Finding the pressure that gives K2Te (antifluorite) the wanted transverse speed of sound

The question is at which pressure the transverse speed of sound of K2Te (antifluorite) reaches 1.22 km/s, within 0.02 km/s. We answer it with PBEsol calculations in Quantum ESPRESSO 7.5. We can only run the calculation at a fixed set of settings, namely 0, 1.5, 3 and 4.5 GPa.

The first run, at 0 GPa, gives 1.64 km/s. So the opening run was at the edge of the range, and it gave too high a value. There is no room to go further out, which means every remaining candidate is on one side. We take 1.5 GPa next and get 1.54 km/s. That step went the right way, but not far enough, so we go further, to 4.5 GPa. It gives 1.23 km/s. So the result falls within the tolerance, and the search is finished after three runs.